Finding the biaxial strain in the (100) plane that gives Sc2Ge2O7 (C2/m) a chosen volume per atom

The biaxial strain in the (100) plane is varied for Sc2Ge2O7 (C2/m). The aim is a volume per atom of 12.83 Å³, with a tolerance of 0.04 Å³. The unnamed code computes each run with r2SCAN. The available settings are -3, -1.5, 0, +1.5 and +3 %. No others can be used.

First run: at 0 %, the value is 12.47 Å³. The value so far is too low. We know that stretching a crystal usually gives it more volume. The next setting is therefore +1.5 %. It gives 12.65 Å³. Draw a straight line through the last two points. It meets the target near +3.0 %. At +3 %, the closest setting, we get 12.82 Å³. This is close enough. The search is complete after three runs.